## A target defect formation energy among point defects in crystals that contain nickel

Which of 13 point defects in crystals that contain nickel has a defect formation energy of 2.948 eV, within 0.100 eV? We calculate the defect formation energy for one candidate at a time, using PBE in the unnamed plane-wave code. We start from values found in earlier calculations. The following table gives the maximum shift of a host atom for each candidate.

| candidate | crystal structure | defect | max. shift of a host atom (Å) |
|---|---|---|---|
| NiAgO2 | R-3m | Ag-on-Ni antisite, cell of 28 atoms | 0.2 |
| CoNi3Si8 | R-3m | Ni vacancy (site 1 of 2), cell of 35 atoms | 0.2 |
| Co2NiS4 | spinel | Co-on-Ni antisite, cell of 28 atoms | 0.0 |
| NiPd2IrGe2 | P2_1/m | Ir-on-Pd antisite (7-fold site), cell of 24 atoms | 0.1 |
| AlNi | R-3m | C interstitial, cell of 33 atoms | 0.1 |
| HfNiO3 | R-3 | Ni vacancy, cell of 39 atoms | 0.2 |
| MnNiO3 | R-3 | O interstitial, cell of 41 atoms | 0.7 |
| NiS | NiAs type | N interstitial, cell of 37 atoms | 0.7 |
| Co3Ni3P4 | Pmm2 | P-on-Co antisite (site 2 of 2), cell of 30 atoms | 0.3 |
| Ba4FeNiO8 | Pc | O vacancy (site 4 of 8), cell of 27 atoms | 0.7 |
| NiPt3Si3Ge | Pm | Si-on-Ge antisite, cell of 32 atoms | 0.1 |
| FeNi4 | I4/m | Fe vacancy, cell of 29 atoms | 0.0 |
| LaYNi2C4 | Pmm2 | La-on-Y antisite, cell of 32 atoms | 0.1 |

Among point defects in crystals that contain nickel, a larger maximum shift of a host atom has mostly gone with a higher defect formation energy in earlier results. This helps us decide which candidate to try.

We start the search with the Ni vacancy in HfNiO3 and obtain 2.017 eV. Too low. To bring the value up, we move to a larger maximum shift of a host atom. The next candidate is the O interstitial in MnNiO3 with 0.7 Å, and it gives 2.963 eV. That is close enough to 2.948 eV, and the search ends with this crystal.